# ZrHf2Se5S (P3m1): search over biaxial strain in the (0001) plane for a target volume per atom

Calculations with vdW-DF-C09 in SIESTA 5.4.2 were used to find the biaxial strain in the (0001) plane that brought the volume per atom of ZrHf2Se5S (P3m1) to 23.653 Å³, within 0.060 Å³. Settings available for the runs: -1.6, -0.8, 0, +0.8 and +1.6 %. Nothing in between could be run.

Started at 0 %. Result: 24.248 Å³. The value so far was too high. Since stretching a crystal usually gives it more volume, the next run used −1.6 %, on the side this pointed to, and gave 23.645 Å³. The result lay within the tolerance, so the search stopped there.